The aim is to find, among 12 crystals that contain hafnium, one with a volume per atom of 18.386 Å³ ± 0.600 Å³. Candidates are calculated one by one with PBEsol in VASP.

The table below gives the known mean atomic mass for each candidate.

| candidate | mean atomic mass (u) |
|---|---|
| HfSnSO (P3m1) | 86.3 |
| HfTaSiC (R3m) | 99.9 |
| HfSnS4 (Pmmn) | 70.9 |
| MgHfAg2Se4 (P-3m1) | 91.8 |
| HfGeO4 (I-4m2) | 52.5 |
| HfNiGe (Pnma) | 103.3 |
| HfNbB4 (Pmmm) | 52.4 |
| Hf3SnO8 (I-42m) | 65.2 |
| MgHfAl2O6 (I-42m) | 35.3 |
| Hf2TaNbN4 (Pmm2) | 85.9 |
| Hf3Ti2NbN6 (C2/m) | 67.3 |
| Hf2WMo2C5 (R-3m) | 79.3 |

In earlier results for crystals that contain hafnium, mean atomic mass and volume per atom mostly rise together. We pick candidates with this in mind.

Hf3SnO8 is calculated first. The volume per atom is 11.001 Å³.

To bring the value up, a crystal with a higher mean atomic mass is chosen. This is MgHfAg2Se4 (91.8 u), which gives 24.087 Å³.

A linear estimate from the last two results gives a mean atomic mass of about 80.2 u. The closest remaining candidate is Hf2WMo2C5 (79.3 u), which gives 10.935 Å³.

Drawing a straight line through the last two results gives a mean atomic mass near 86.4 u. Next is HfSnSO, with 86.3 u. It gives 17.971 Å³.

This crystal is the one that was looked for.